Aim: find the biaxial strain in the (001) plane at which AlSb (zinc blende) has a band gap of 1.04 eV, within 0.01 eV. Method: PBEsol, run in GPAW 26.7.0. The available settings are 0, +0.5, +1 and +1.5 %, and no others.

At 0 %, the first calculation gives 1.14 eV. The first run used the setting at one end of the range, and its value was too high. Only settings on one side remain, so +0.5 % is next. It gives 1.08 eV. A straight line through the last two runs reaches the target at about +0.83 %. The nearest available setting, +1 %, gives 1.01 eV. The search ends without a match. +0.5 % and +1 % are neighbours among the available settings, and their results bracket 1.04 eV, yet both fall outside the tolerance. The closer one is +1 %, with 1.01 eV. Linear interpolation puts the target at about +0.79 %.